One at a time, 9 crystals that contain tantalum are calculated with r2SCAN in the unnamed code until one gives a formation energy of −0.24 eV/atom within 0.05 eV/atom.

The table below lists the mean nearest-neighbour distance of each candidate, known from earlier calculations.

```
candidate,mean nearest-neighbour distance (Å)
TiTaCN (P4/mmm),2.18
TiTaNb2C4 (P2/m),2.21
TaAu3 (P4/mmm),2.88
Ta4Al3Ru (Im-3m),2.76
TaNb3P4 (R-3m),2.52
Ta2Nb3MoC6 (P3m1),2.22
TiTaNbAl5 (P4/mmm),2.79
KTaO2 (P6_3/mmc),2.27
TaNbCN (R3m),2.19
```

For crystals that contain tantalum, earlier results show that a larger mean nearest-neighbour distance mostly goes with a higher formation energy. This trend guides the choice of the next candidate.

The first candidate, TiTaNb2C4, gives a formation energy of −0.83 eV/atom. Since the value is too low, TaNb3P4 is tried next, having a larger mean nearest-neighbour distance of 2.52 Å. It yields −0.65 eV/atom. Next is Ta4Al3Ru, whose mean nearest-neighbour distance of 2.76 Å is larger. Its result is −0.01 eV/atom. Combining the completed calculations with the search criterion places the mean nearest-neighbour distance of the sought crystal between 2.52 Å and 2.76 Å. None of the untested candidates lies within this window. Among the crystals computed so far, Ta4Al3Ru came closest, with −0.01 eV/atom.